Which of the crystals of space group I-4m2 reaches a wanted minimum optical phonon frequency

Which of 13 crystals of space group I-4m2 has a minimum optical phonon frequency of 136 cm⁻¹, within 4 cm⁻¹? I calculate the minimum optical phonon frequency with PET-OMat-S in UPET, one candidate at a time.

The bulk modulus of each candidate is known from earlier calculations and is listed below.

| candidate | bulk modulus (GPa) |
|---|---|
| Zn2CdSe2S | 54 |
| Ga2InAs2P | 60 |
| Mg5TeSe2S2 | 45 |
| SrNiAgAs2 | 69 |
| Hg5SeS4 | 47 |
| Si7Ge3 | 77 |
| RbFeNiAs2 | 39 |
| Si4SnC5 | 186 |
| VSi2BiO8 | 156 |
| B3PN2 | 255 |
| Al2AgAsSe2 | 55 |
| AlB2Sb2P | 85 |
| Sc5In2N7 | 131 |

For crystals of space group I-4m2, a higher bulk modulus has mostly gone with a higher minimum optical phonon frequency in earlier results, and this guided my choice.

The first candidate is Si7Ge3, with a minimum optical phonon frequency of 77 cm⁻¹.

Since the value is below the target, I choose Sc5In2N7, whose bulk modulus is higher at 131 GPa. Its result is 65 cm⁻¹.

Contrary to the rule of thumb, Sc5In2N7 took the value further from the target. The bulk modulus clearly does not decide everything, and I go on. To bring the value up, I pick VSi2BiO8, with a higher bulk modulus (156 GPa), and get 122 cm⁻¹.

A linear estimate gives a bulk modulus of about 162 GPa. The nearest remaining candidate is Si4SnC5 with 186 GPa, and its result is 138 cm⁻¹.

So this crystal is the one I was looking for, found after four runs.